Which of 12 crystals that contain oxygen has a minimum direct gap of 2.8 eV, within 0.1 eV, is determined with rVV10 in VASP, the minimum direct gap being calculated for one candidate at a time. The candidates are listed below together with their mean nearest-neighbour distance, taken from earlier calculations.

| candidate | mean nearest-neighbour distance (Å) |
|---|---|
| YGaIn2O6 (P-6m2) | 2.12 |
| MgZn3O4 (R-3m) | 2.16 |
| HfO2 (P4_2/nmc) | 2.08 |
| HfAl2PbO6 (I-42m) | 2.02 |
| KGaO2 (R-3m) | 2.23 |
| BaSnO2 (P4mm) | 2.38 |
| ZrTiPb2O6 (P4mm) | 2.07 |
| MgZrO3 (I4/mcm) | 2.13 |
| ZnSnO2 (P4mm) | 2.10 |
| ZrSnPb2O6 (P4mm) | 2.17 |
| CO2 (rutile) | 1.18 |
| Zr2SiGeO8 (I-4m2) | 1.78 |

Among crystals that contain oxygen, a smaller minimum direct gap is mostly seen where the mean nearest-neighbour distance is larger, according to earlier results. This guides the selection. The search starts with HfO2, giving 4.6 eV. Since the target has been exceeded, BaSnO2 is chosen for its larger mean nearest-neighbour distance of 2.38 Å, and it gives 1.3 eV. A mean nearest-neighbour distance of about 2.24 Å is estimated for the target by a straight line through the last two points. KGaO2, with 2.23 Å, comes nearest and yields 2.9 eV. The target is met by this crystal, so no further candidates are examined.